# Finding the right pressure for the volume per atom of RbI (rock salt)

Our aim was to tune the pressure until the volume per atom of RbI (rock salt) came within 0.30 Å³ of 48.80 Å³. All runs were done in GPAW with MS2. Our choice was restricted to the settings we could actually run, which were 0, 0.5, 1 and 1.5 GPa.

The first run, at 0 GPa, gives 51.08 Å³.

Our current value is too high. From physics we expect that pressure lowers the volume per atom. Following that, we chose 1 GPa, and it gave 47.27 Å³.

Following a straight line through the two latest points, the target should be at roughly 0.60 GPa. At 0.5 GPa, the closest setting available, we get 48.95 Å³.

That is within the tolerance, so the search stops here.